### Looking for the right net spin moment per atom among crystals that contain vanadium

Among 12 crystals that contain vanadium, we calculate the net spin moment per atom of one candidate at a time with LDA in SIESTA 5.4.2, looking for one within 0.010 μB of 0.323 μB. Before these calculations, the structures had been relaxed with r2SCAN. We can start from earlier results, which give the following values of density of states near the Fermi level for the candidates.

<table>
<tr><th>candidate</th><th>structure</th><th>DOS within 0.2 eV of the Fermi level (states/eV per atom)</th></tr>
<tr><td>VAg8</td><td>I4/mmm</td><td>0.7</td></tr>
<tr><td>Ca2TiVO6</td><td>P4/mmm</td><td>0.3</td></tr>
<tr><td>Sr2TiVO6</td><td>P4/mmm</td><td>0.3</td></tr>
<tr><td>ZrTi2VN4</td><td>C2/m</td><td>0.5</td></tr>
<tr><td>TiVO4</td><td>I-4m2</td><td>0.5</td></tr>
<tr><td>Ba2TiVO6</td><td>P4/mmm</td><td>0.3</td></tr>
<tr><td>BaSrZrVO6</td><td>F-43m</td><td>0.3</td></tr>
<tr><td>TiVPb2O6</td><td>P4/mmm</td><td>0.3</td></tr>
<tr><td>VO2</td><td>rutile</td><td>0.6</td></tr>
<tr><td>BaSrHfVO6</td><td>F-43m</td><td>0.3</td></tr>
<tr><td>VPt4Ge</td><td>P-6m2</td><td>1.0</td></tr>
<tr><td>VCu8</td><td>I4/mmm</td><td>0.7</td></tr>
</table>

For crystals that contain vanadium, earlier results show that density of states near the Fermi level and net spin moment per atom tend to rise together: a higher density of states near the Fermi level mostly means a larger net spin moment per atom. We use this to pick the next candidate.

Our first calculation, for Ba2TiVO6, gives 0.062 μB. The value lies below the target. A crystal with a higher density of states near the Fermi level should help, so VAg8 (0.7 states/eV per atom) is next, giving 0.373 μB. A linear estimate from the last two results points to a density of states near the Fermi level near 0.6 states/eV per atom. Of those still untested, VO2 is closest at 0.6 states/eV per atom, and it comes out at 0.318 μB. So this is the crystal we set out to find, and it took three runs to get there.